Tuning of the minimum optical phonon frequency of AlRu (CsCl type) by strain along [001] under uniaxial stress

At which strain along [001] under uniaxial stress does the minimum optical phonon frequency of AlRu (CsCl type) come to 309.59 cm⁻¹, within 0.06 cm⁻¹? This is answered by PBE calculations carried out in VASP 6.6.1. Only -2.4, -1.2, +1.2 and +2.4 % are supported as settings for new runs.

A first run is made at +1.2 %, giving 305.12 cm⁻¹.

Too low. A second run at -2.4 % is needed to establish the direction and gives 309.59 cm⁻¹.

This is within the tolerance, and the search ends.